Exercise: which of 10 crystals of space group P4/nmm has a density of 4.74 g/cm³, within 0.10 g/cm³? The density is calculated one candidate at a time with r2SCAN in the unnamed plane-wave code. For all candidates, the mean atomic mass is available beforehand:

\begin{tabular}{lr}
\hline
candidate & mean atomic mass (u) \\
\hline
CaHBr & 40.33 \\
BiClO & 86.81 \\
BaMnGe & 88.30 \\
BaMgSbF & 75.60 \\
NaGeSe & 58.20 \\
BaMgPF & 52.90 \\
As2S & 60.63 \\
BaMgAsF & 63.89 \\
BaZnSbF & 85.87 \\
Cd2P & 85.26 \\
\hline
\end{tabular}

Earlier results for crystals of space group P4/nmm show that those with a higher mean atomic mass mostly have a higher density. This guides the choice of the next candidate.

A first calculation, for NaGeSe, yields a density of 4.35 g/cm³.

The result is below target, so a higher mean atomic mass is called for. BaMgAsF has 63.89 u and comes out at 4.57 g/cm³.

This is too low, so a crystal with a higher mean atomic mass is tried next: BaMgSbF, whose mean atomic mass is 75.60 u. It gives 4.81 g/cm³.

This crystal is the one sought, and the search ends.